Using PET-OMat-S in UPET, we looked for the biaxial strain in the (0001) plane at which the mean nearest-neighbour distance of WMo3N4 (P-3m1) comes to 2.1707 Å, allowing a deviation of 0.0020 Å. Calculations are available only at 0, +1.5, +3 and +4.5 %, so the answer is limited to these settings.

The search began at +1.5 %, where the value is 2.1814 Å. It is known that stretching a crystal usually moves its atoms apart. As the value so far is too high, the search turned to 0 %, where the result was 2.1705 Å. The target, 2.1707 Å, is thus reached within the tolerance after two runs, and the search ends.